This page records a search for the biaxial strain in the (001) plane that brings the density of ThCr2Si2 (I4/mmm) to 7.678 g/cm³ (tolerance 0.010 g/cm³), using PBEsol as implemented in the unnamed code. The setting may take the values 0, +1, +2 and +3 % and no others.

Starting at 0 %, the calculation returns 7.759 g/cm³.

So far the value is too high. It is known that stretching a crystal usually lowers its density. The search therefore continues with +2 %, and the result is 7.598 g/cm³.

The last two runs, joined by a straight line, point to approximately +1.0 %. At +1 %, the closest available setting, the value is 7.682 g/cm³.

The tolerance is satisfied with this run, which concludes the search after three runs.